**Searching crystals of space group P-62m for a target bulk modulus**

Among 10 crystals of space group P-62m, one with a bulk modulus of 163.29 GPa is sought, within 4.00 GPa. The candidates are calculated one by one with PET-OMat-S in UPET. The table below lists the mean nearest-neighbour distance of each candidate. These values come from earlier calculations.

<table>
<tr><th>candidate</th><th>mean nearest-neighbour distance (Å)</th></tr>
<tr><td>TiNiSi</td><td>2.4249</td></tr>
<tr><td>MnFeSb</td><td>2.5856</td></tr>
<tr><td>Ba2NaLiBi2</td><td>3.3561</td></tr>
<tr><td>HfZnGa</td><td>2.6740</td></tr>
<tr><td>Sc3Al3Ga2Pt</td><td>2.6824</td></tr>
<tr><td>Ba2NaLiAs2</td><td>3.1126</td></tr>
<tr><td>Ba2NaLiSb2</td><td>3.2932</td></tr>
<tr><td>Zr6SiSnB</td><td>2.7337</td></tr>
<tr><td>ThIrPb</td><td>2.9661</td></tr>
<tr><td>Ba2NaLiP2</td><td>3.0356</td></tr>
</table>

The choice of candidate relies on earlier results for crystals of space group P-62m. In those results, the bulk modulus is mostly lower where the mean nearest-neighbour distance is larger.

1. Candidate one is Ba2NaLiP2. Its calculated bulk modulus is 33.91 GPa.
2. The result is below the target. The next candidate should have a smaller mean nearest-neighbour distance. That is MnFeSb, at 2.5856 Å, which gives 98.95 GPa.
3. This lies below the target. Next is TiNiSi, whose mean nearest-neighbour distance is smaller, at 2.4249 Å. Its result is 165.82 GPa.

The result is within the tolerance of the target. This crystal is the answer, found after three runs.